Finding a target band gap among crystals that contain tin

It is to be determined which of 9 crystals that contain tin reaches a band gap of 0.218 eV, with a tolerance of 0.020 eV. The calculations are run one candidate at a time in Quantum ESPRESSO, with PBE. Values of volume per atom, known for each candidate from previous calculations, are summarised in the following table.

```json
[
  {"candidate": "HfGeSn2O8 (Cm)", "volume per atom (Å³)": 13.4},
  {"candidate": "PbSnS2 (Pmm2)", "volume per atom (Å³)": 26.4},
  {"candidate": "AuSn2AsO6 (Pmm2)", "volume per atom (Å³)": 13.7},
  {"candidate": "CoAg2Sn (Heusler)", "volume per atom (Å³)": 17.4},
  {"candidate": "Sn4TeSe3 (Pm-3m)", "volume per atom (Å³)": 29.1},
  {"candidate": "Si9Sn (I-4)", "volume per atom (Å³)": 21.7},
  {"candidate": "Ba2SnPbO6 (I4/m)", "volume per atom (Å³)": 15.6},
  {"candidate": "HfSiGe3SnAs8 (Pm)", "volume per atom (Å³)": 27.1},
  {"candidate": "CdSnPbS3 (Pm)", "volume per atom (Å³)": 25.4}
]
```

Earlier results for crystals that contain tin show that those with a larger volume per atom mostly have a smaller band gap. This was used to guide the choice of candidates.

1. A first calculation for HfSiGe3SnAs8 yields 0.000 eV.
2. The result is below the target. CdSnPbS3, whose volume per atom is smaller (25.4 Å³), is calculated next, and 0.211 eV is obtained.

The target of 0.218 eV is met within the tolerance, so this crystal is the one that was looked for.